# Screening films that contain lithium for a target electron affinity

The question is which of 8 films that contain lithium has an electron affinity of 4.13 eV, within 0.08 eV. The electron affinity is calculated for one candidate at a time with LDA in Quantum ESPRESSO.

From earlier calculations, the mean nearest-neighbour distances of the candidates are as follows.

```
candidate        crystal structure    film  mean nearest-neighbour distance (Å)
LiGaO2(11-20)                 R-3m   4.3 Å                               1.8705
LiAsO3(11-20)                  R-3   7.2 Å                               1.8065
LiF(001)                 rock salt   9.8 Å                               1.9373
LiTaO3(11-20)                  R3c  10.2 Å                               1.8838
LiNbO3(11-20)                  R3c  10.1 Å                               1.8678
Li3Zn2SbO6(010)               C2/m   4.5 Å                               1.9256
Li2HfO3(100)                  C2/m  14.0 Å                               1.9722
LiZnSb(11-20)               P6_3mc   8.7 Å                               2.6163
```

In earlier results for films that contain lithium, the electron affinity is mostly smaller where the mean nearest-neighbour distance is larger. This is used to choose the next candidate. The first candidate is LiTaO3(11-20), with an electron affinity of 3.81 eV. This is too low, so a crystal with a smaller mean nearest-neighbour distance is next: LiAsO3(11-20), with 1.8065 Å. It gives 5.13 eV. Drawing a straight line through the two latest results gives a mean nearest-neighbour distance of about 1.8651 Å. Among the remaining crystals, LiNbO3(11-20) (1.8678 Å) is nearest, with a result of 4.18 eV. That value lies close enough to 4.13 eV, and this crystal ends the search after three runs.